Which of 13 crystals of space group R3m reaches a minimum direct gap of 2.1 eV, within 0.1 eV? We compute candidates one by one using PBEsol in Quantum ESPRESSO 7.5. We take structures that were relaxed beforehand with PBE, not with the method of these calculations.

The mean atomic mass is already known for every candidate:

| candidate | mean atomic mass (u) |
|---|---|
| Zn5Te3Se2 | 86.76 |
| ScInCdO4 | 48.03 |
| Al5Ga2As5P2 | 50.78 |
| Sc3AlInN5 | 34.67 |
| ZnSnTeSe | 97.67 |
| KNaNb2O6 | 34.39 |
| Al3Ga4As4P3 | 53.75 |
| ScGaN2 | 35.67 |
| KNbO3 | 36.00 |
| Si9Ge5 | 43.99 |
| Sn4SeS7 | 64.85 |
| ZnSn3Te3Se | 110.41 |
| Al5As2P3 | 37.77 |

The choice follows a trend from earlier results: in crystals of space group R3m, the mean atomic mass and minimum direct gap mostly move in opposite directions, so a higher mean atomic mass points to a smaller minimum direct gap. First candidate: KNaNb2O6. Its minimum direct gap comes out at 2.4 eV. Too high. We pick Si9Ge5 with a higher mean atomic mass of 43.99 u and obtain 0.8 eV. The linear estimate from the last two results points to a mean atomic mass near 36.19 u. The closest remaining candidate is KNbO3, at 36.00 u. Result: 3.3 eV. We fit a straight line to the last two results and find a mean atomic mass of about 39.84 u. Among the rest, Al5As2P3 (37.77 u) is nearest. It gives 2.0 eV. That settles it. This crystal is the one sought, found after four runs.